Which of 10 crystals that contain bismuth has a formation energy of -1.6717 eV/atom, within 0.1000 eV/atom? The formation energy is calculated with PBEsol in the unnamed plane-wave code, one candidate at a time. The table below lists the mean nearest-neighbour distance of each candidate from earlier calculations.

| candidate | structure | mean nearest-neighbour distance (Å) |
|---|---|---|
| K3Ag3Bi2 | P-6m2 | 3.04 |
| Al6BiSbAs4 | C222 | 2.51 |
| BaBiIO2 | Cmcm | 2.57 |
| Li12Bi4SO11 | Amm2 | 1.94 |
| Ba2TaBiO6 | P4/mmm | 2.24 |
| LaSc2BiO6 | R3 | 2.12 |
| GaIn3BiAs3 | Amm2 | 2.63 |
| ThBiSe | P4/nmm | 2.99 |
| Nb3Bi | Pm-3n | 2.73 |
| GeBi2Te2S2 | Imm2 | 2.66 |

For crystals that contain bismuth, earlier results indicate that the formation energy is mostly higher where the mean nearest-neighbour distance is larger. The choice of candidates follows this.

The first candidate is GeBi2Te2S2, with a formation energy of -0.1422 eV/atom. This is too high, so a crystal with a smaller mean nearest-neighbour distance is next: LaSc2BiO6, with a mean nearest-neighbour distance of 2.12 Å. It gives -3.0011 eV/atom. From a straight line through the two latest results, the target corresponds to a mean nearest-neighbour distance of roughly 2.37 Å. Among the remaining crystals, Ba2TaBiO6 (2.24 Å) is closest. Its result is -2.4528 eV/atom. A straight line through the last two results puts the target at a mean nearest-neighbour distance of about 2.41 Å. Of the remaining candidates, Al6BiSbAs4 comes nearest (2.51 Å) and gives -0.2572 eV/atom. After four runs, the search was closed without finding the sought crystal. The results indicate that a match requires mean nearest-neighbour distance from 2.24 Å to 2.51 Å. None of the candidates not yet computed lies within these bounds. The best result was -2.4528 eV/atom, obtained for Ba2TaBiO6.